**Effect of biaxial strain in the (001) plane on the density of SrSe (rock salt)**

This section determines, by optB88-vdW calculations in VASP 6.6.1, the biaxial strain in the (001) plane for which the density of SrSe (rock salt) is 4.553 g/cm³, within 0.020 g/cm³. The admissible settings for a run are limited to -3.6, -2.4, -1.2 and 0 %.

At 0 %, the first run yields 4.506 g/cm³. At this stage the result was too low. It is known that stretching a crystal usually lowers its density. Accordingly, the search moved to -1.2 %, where the calculated value was 4.601 g/cm³. No setting was found. The results for -1.2 % and 0 % enclose the target of 4.553 g/cm³ without either lying within the tolerance. A straight line between them meets the target at about -0.6 %. Of the two, 0 % gives the nearer value, 4.506 g/cm³.